# Tuning the volume per atom of NiPdSiGe (Pmn2_1) by biaxial strain in the (100) plane

The aim was to find the biaxial strain in the (100) plane at which the volume per atom of NiPdSiGe (Pmn2_1) came to 14.432 Å³, within 0.004 Å³. The runs used PBE in VASP 6.6.1. Only a fixed set of settings was available for the simulations: -1, -0.5, 0, +0.5 and +1 %.

Starting at 0 %, the calculation returned 14.460 Å³.

With the current value too high, the search drew on a basic fact: stretching a crystal usually gives it more volume. Following it, the next run was made at -0.5 % and gave 14.433 Å³. At -0.5 %, with 14.433 Å³, the target of 14.432 Å³ was met. The search took two runs.